# Setting the band gap of AlB7N8 (Pmm2) through the pressure

The question is at which pressure the band gap of AlB7N8 (Pmm2) reaches 1.89 eV, within 0.02 eV. I answer it with PBE+D3(BJ) calculations in ABINIT 10.8.3. I can run the calculations at 0, 1, 2 and 3 GPa and at no other settings.

The first run, at 0 GPa, gives 2.05 eV. The first run was made at an extreme of the available settings, and the value obtained was too high. Only the settings on one side therefore remain, and 2 GPa is taken next. It gives 1.76 eV.

The linear estimate from the last two runs puts the target at about 1.1 GPa. At 1 GPa, the closest setting I can use, the value is 1.89 eV. It falls within the tolerance, which ends the search after three runs.